Among 11 crystals of space group Pm that contain nitrogen, one is sought with a density of 7.115 g/cm³, within 0.200 g/cm³. Since each density must be calculated with PBEsol in VASP 6.6.1, the candidates are taken one by one. The mean atomic mass is already known for each candidate and is listed below.

| candidate | mean atomic mass (u) |
|---|---|
| Ga3AlN4 | 36.52 |
| Hf3SiGe2N8 | 58.63 |
| ScAlGa2N4 | 33.43 |
| ZrHfN | 94.57 |
| La8Te3Se3N4 | 99.28 |
| ZnAl6SiN8 | 22.96 |
| SiGe2Sn3N8 | 45.82 |
| TaNb3C2N2 | 63.96 |
| ZrHf3Nb2C3N3 | 74.21 |
| Al2InSbN4 | 43.32 |
| Al2Ga2As3N | 54.02 |

Among crystals of space group Pm that contain nitrogen, a higher mean atomic mass has mostly been found together with a higher density in earlier results. The search makes use of this.

We begin with ScAlGa2N4, which gives 4.696 g/cm³. Too low. We move to a higher mean atomic mass and take Al2Ga2As3N, whose mean atomic mass is 54.02 u. The result is 4.635 g/cm³. For Al2Ga2As3N, the value moved away from the target, contrary to the rule of thumb. Evidently the mean atomic mass does not decide the outcome alone, and the search goes on. Since the value lies below the target, ZrHf3Nb2C3N3 follows, with its higher mean atomic mass of 74.21 u. It yields 10.715 g/cm³. The last two results indicate, by a linear estimate, a mean atomic mass of roughly 62.26 u. Among those left, TaNb3C2N2 with 63.96 u is nearest, and its result is 9.704 g/cm³. This is too high, so a crystal with a lower mean atomic mass is chosen next: Hf3SiGe2N8, with a mean atomic mass of 58.63 u. It gives 6.979 g/cm³. With this value the target of 7.115 g/cm³ is met within the tolerance, and this crystal is taken as the one sought.